SnSiO4 (Cmmm): finding the biaxial strain in the (100) plane that gives a chosen density

At what biaxial strain in the (100) plane does the density of SnSiO4 (Cmmm) reach 5.937 g/cm³, within 0.020 g/cm³? Calculations with PBE in CP2K answer this question. Runs are possible at -4.5, -3, -1.5 and 0 % and at no other setting.

A first calculation at 0 % gives 5.665 g/cm³. The current value is too low. Since stretching a crystal usually lowers its density, the setting should move accordingly. The next run uses −1.5 %. Its value is 5.802 g/cm³. By a linear estimate, the target lies at about −3.0 %. The closest setting we can use is −3 %, which gives 5.944 g/cm³. With this result the target is met within the tolerance. In total the search took three runs.